The task is to find, among 9 crystals that contain nitrogen, a crystal with a Debye temperature of 1502.0 K to within 40.0 K. Each candidate is calculated in turn with optB88-vdW in VASP. The table below gives the volume per atom of each candidate, taken from earlier calculations.

```
candidate  structure  volume per atom (Å³)
V2CN           P-6m2                 10.36
ZrN        rock salt                 12.13
BN          wurtzite                  5.96
B4PN3          P-43m                  7.40
Al4PN3         P-43m                 12.78
ScN        rock salt                 11.43
HfN        rock salt                 11.64
InN        rock salt                 13.00
TiN        rock salt                  9.56
```

Among crystals that contain nitrogen, a larger volume per atom has mostly gone with a lower Debye temperature in earlier results, which helped direct the search.

For the first candidate, InN, the calculation gives 480.7 K. Since the result lies below the target, we turn to a crystal with a smaller volume per atom, namely B4PN3 (7.40 Å³), which yields 1502.5 K. Its value matches the target of 1502.0 K within the tolerance, so this crystal is the one the search was looking for.